## Adjusting biaxial strain in the (100) plane to obtain a given density for MnSO4 (Cmcm)

The aim is to find, by calculation with PBE in VASP, the biaxial strain in the (100) plane for which the density of MnSO4 (Cmcm) equals 3.296 g/cm³ within 0.005 g/cm³. Calculations are available at -0.75, 0, +0.75 and +1.5 % and at no other settings.

Starting at 0 % gives a value of 3.327 g/cm³. So far the result is too high. It is known that stretching a crystal usually lowers its density, and this points the search toward +0.75 %. The value there is 3.293 g/cm³. This meets the target: at +0.75 %, the value is 3.293 g/cm³, after two runs in total. An interpolation between the runs places the exact value of 3.296 g/cm³ at about +0.684 %.